The volume per atom of Al6Sb2P3N (P3m1) depends on the pressure. We look for the pressure that gives 20.618 Å³, within 0.080 Å³. For this we run PBE calculations in VASP 6.6.1. The runs are limited to 0, 1.5, 3, 4.5 and 6 GPa.

At 3 GPa, the first run gives 20.966 Å³.

Our value is too high. It is known that pressure lowers the volume per atom. This points to 4.5 GPa as the next setting. With 4.5 GPa, the value is 20.569 Å³.

The result agrees with 20.618 Å³ within the tolerance. The search ends after two runs.